## A search over the biaxial strain in the (0001) plane for a chosen volume per atom of ZnCd2HgS4 (P3m1)

This search aims to find the biaxial strain in the (0001) plane at which ZnCd2HgS4 (P3m1) attains a volume per atom of 23.779 Å³, to within 0.050 Å³, using Stillinger-Weber calculations in LAMMPS. Only the settings -1.6, -0.8, 0, +0.8 and +1.6 % were available for the calculations, and any answer must be drawn from them.

At 0 %, the initial run gives 23.511 Å³. The value so far was too low. Because stretching a crystal usually gives it more volume, the next run used +0.8 %, which gave 23.748 Å³. This meets the target of 23.779 Å³ within the tolerance, and the search stops.